This entry records the search for a crystal, among 12 crystals that contain hafnium, with a volume per atom of 10.5 Å³, within 0.2 Å³. The volume per atom is calculated with PBEsol in VASP 6.6.1, one candidate at a time.

The table below gives the known mean atomic mass for every candidate.

```
candidate,mean atomic mass (u)
MgHf4ZnO10 (Amm2),60.2
LiHf2InO6 (R3),57.5
NaSrHfNbO6 (F-43m),47.8
HfNb6N7 (R-3m),59.6
HfZnCu2 (Heusler),92.7
Hf3Nb2SiN6 (P-3m1),69.5
HfNb2O6 (I4/mmm),51.1
HfGe3O8 (Cmmm),43.7
ZrHfNb2O8 (Pm),48.6
ZrHfW2Si4 (Pm),93.7
Sc2Hf2O7 (Fd-3m),50.8
ZrHfSnPbO6 (F-43m),69.2
```

For crystals that contain hafnium, previous results show a tendency for the volume per atom to be larger where the mean atomic mass is higher. This is used to guide the search. The search begins with HfZnCu2, for which the calculated volume per atom is 14.1 Å³. With the value too high, HfNb6N7 is chosen next for its lower mean atomic mass of 59.6 u. The calculation returns 10.6 Å³. This crystal therefore meets the target of 10.5 Å³ within the tolerance and is the one sought.